Question: at which share of Ge replaced by Si does the linear thermal expansion coefficient at 300 K of SrGaGeH (P3m1) reach 14.57 ×10⁻⁶/K, within 0.06 ×10⁻⁶/K? We answer it with calculations using PBEsol in VASP. The available settings are 0, 33.3, 66.7 and 100 %. There are no runs at any other setting.

The first calculation, at 66.7 %, yields 13.76 ×10⁻⁶/K. That is too low, and one run does not tell us which way to go. So a second run at 33.3 %: it gives 14.10 ×10⁻⁶/K. Same direction, one step further: 0 %, with 14.59 ×10⁻⁶/K. That meets the target of 14.57 ×10⁻⁶/K within the tolerance, which ends the search. Between the runs, interpolation puts exactly 14.57 ×10⁻⁶/K at roughly 1.4 %.

For reference, the runs just described, in the order they were carried out:

| share replaced (%) | linear thermal expansion at 300 K (×10⁻⁶/K) |
|---|---|
| 66.7 | 13.76 |
| 33.3 | 14.10 |
| 0 | 14.59 |